Screening crystals that contain ruthenium for a target transverse speed of sound

Among 14 crystals that contain ruthenium, a crystal with a transverse speed of sound of 2.58 km/s, within 0.07 km/s, was sought. Candidates were calculated one after another using SevenNet-l3i5 in SevenNet 0.13.0.

Each candidate is listed below with its mean atomic mass, which was known before the search.

| candidate | mean atomic mass (u) |
|---|---|
| Mn8Ru4Si3Ge (P-43m) | 62.54 |
| Sr4TiRuO8 (Cmmm) | 44.81 |
| Ni2RuSi6 (I4/mmm) | 43.00 |
| Al5CuRu (P-6m2) | 42.79 |
| Ba2TiRuO6 (Fm-3m) | 51.96 |
| Al5Ru (I4/mcm) | 39.33 |
| SrRuSe3 (cubic perovskite) | 85.12 |
| FeCo6RuSi8 (R3) | 45.95 |
| GaRu (CsCl type) | 85.40 |
| TiNbRu2 (P4/mmm) | 85.73 |
| Ni7PdPtRu3 (Pmmm) | 84.63 |
| RuBiO3 (R3m) | 71.61 |
| PtRu5 (R32) | 116.74 |
| TaCo2Ru (P4/mmm) | 99.97 |

Candidates were picked using a trend seen in earlier results for crystals that contain ruthenium, where those with a higher mean atomic mass mostly showed a lower transverse speed of sound.

1. For the first candidate, Al5Ru, the calculated transverse speed of sound was 2.72 km/s.
2. To bring the value down toward the target, Ni2RuSi6 was taken next for its higher mean atomic mass of 43.00 u. The result was 2.26 km/s.
3. The value was too low. The search moved to a lower mean atomic mass with Al5CuRu (42.79 u), which gave 2.61 km/s.

This crystal was accepted as the one sought, which ended the search.